### Locating a crystal with a set minimum direct gap among crystals of space group P3m1

Sought: one of 14 crystals of space group P3m1 with a minimum direct gap of 0.6 eV, within 0.1 eV. Candidates are calculated one at a time with LDA (VWN) in FLEUR. The structures used here were relaxed with PBEsol in advance.

The following table gives the known mean atomic mass of each candidate.

| candidate | mean atomic mass (u) |
|---|---|
| Hf2Si3C5 | 50.1 |
| ZnCdTe2 | 108.2 |
| MgZn2O3 | 33.8 |
| Cd4Te3Se | 113.9 |
| Be2HgS3 | 52.5 |
| Cd3Se2S | 87.9 |
| Mg3Se2S | 43.8 |
| Al6AsP5 | 32.6 |
| Ag2ICl | 94.5 |
| LaLuO3 | 72.4 |
| MgZn2Se3 | 65.3 |
| MgZn2S3 | 41.9 |
| MgZn2Te3 | 89.6 |
| GaBP2 | 35.6 |

Earlier results for crystals of space group P3m1 show that a higher mean atomic mass mostly goes with a smaller minimum direct gap. This guides the choice of candidates.

The first candidate is MgZn2Te3, with a minimum direct gap of 1.2 eV. Too high. Next is a crystal with a higher mean atomic mass: ZnCdTe2, at 108.2 u. It gives 0.6 eV. The result is within the tolerance. This crystal is the one sought, found after two runs.